Setting the uniaxial stress of GaAlN2 (R3m) by adjusting the strain along [1-100] under uniaxial stress

The aim is to find the strain along [1-100] under uniaxial stress at which the uniaxial stress of GaAlN2 (R3m) equals -2.12 GPa to within 0.30 GPa. I use PET-OMAD-S+D3(BJ) calculations carried out with UPET 0.3.1. Only the settings -1, -0.5, +0.5 and +1 % could be computed, so the answer has to be chosen from among them.

I start at -1 % and obtain -2.86 GPa.
At this point my result was too low. It is known that more stretching needs more tensile stress, so the next setting I chose was -0.5 %, and it yielded -1.44 GPa.
Neither -1 % nor -0.5 % reaches -2.12 GPa within the tolerance, although these neighbouring settings enclose it. I therefore report -0.5 %, whose result of -1.44 GPa is the closest. From a linear interpolation between the two results, the target would be met at about -0.74 %.